This search looks for the share of S replaced by Te that gives PbS (rock salt) a mean nearest-neighbour distance of 3.1435 Å, allowing 0.0100 Å. All runs are done in VASP 6.6.1 with r2SCAN. Runs are possible only at the following settings: 0, 25, 50, 75 and 100 %.

The first run, at 25 %, gives 3.0652 Å.

Since the value is too low and its dependence on the setting is not yet known, a second run is made at 75 %. It gives 3.2037 Å.

A straight line through the last two runs reaches the target at about 53 %. The nearest available setting is 50 %, which gives 3.1378 Å.

With this result inside the tolerance of the target, the search is complete.